We need the biaxial strain in the (111) plane that brings the mean nearest-neighbour distance of ZnO (zinc blende) to 1.966 Å, within 0.001 Å. Runs are made with rigid-ion Morse in LAMMPS 22 Jul 2025. The calculations cover -1.5, 0, +1.5 and +3 %. No other settings are available.

First run, at 0 %: 1.964 Å. Current result: too low. From physics, stretching a crystal usually moves its atoms apart. So the search moves to +1.5 %. Result: 1.970 Å. The target 1.966 Å sits between the results for 0 % and +1.5 %. These settings are neighbours, and no setting lies between them. Neither result is within the tolerance. Best result: 1.964 Å, from 0 %. Estimated crossing point on a straight line: about +0.5 %.